### Selecting a crystal by band gap from crystals of two elements

This section looks among 10 crystals of two elements for one whose band gap lies within 0.080 eV of 2.093 eV. Each candidate was calculated in turn with revPBE+D3 in GPAW 26.7.0. Before these calculations, I relaxed the crystal structures with PBE. Below, each candidate is listed with its mean atomic mass, which is already known.

```
candidate	mean atomic mass (u)
Cu2Te (antifluorite)	84.90
In2O3 (C2/m)	55.53
ZnS (zinc blende)	48.72
Ga2O3 (C2/m)	37.49
Cu2Te (C2/c)	84.90
SnC (zinc blende)	65.36
Cu2Te (I4_1/amd)	84.90
Mg3Sn (Cmmm)	47.91
Cu2Te (Imm2)	84.90
In3Sn (Cmmm)	115.79
```

For crystals of two elements, earlier results indicate that the band gap is mostly smaller where the mean atomic mass is higher. I chose the candidates accordingly.

I began with Cu2Te (C2/c), which gave 0.403 eV. With the result too low, a lower mean atomic mass was called for, and Ga2O3 (37.49 u) came next, giving 2.061 eV. The calculation for Ga2O3 gave 2.061 eV, which meets the target of 2.093 eV.